**Adjusting the strain along [1-100] under uniaxial stress to set the extinction coefficient at 589 nm of ZrS2 (CdI2 type)**

Using rev-vdW-DF2 in VASP, we seek the strain along [1-100] under uniaxial stress for which the extinction coefficient at 589 nm of ZrS2 (CdI2 type) comes to 1.600, allowing a tolerance of 0.008. Because the runs could be performed only at 0, +0.5, +1 and +1.5 %, the search for the wanted value is restricted to these settings.

At +0.5 %, the initial run gives 1.693. The value is too high. Because one run cannot indicate the direction, a second one at +1.5 % is needed, and it gives 1.599. The result falls within the tolerance, which ends the search after two runs.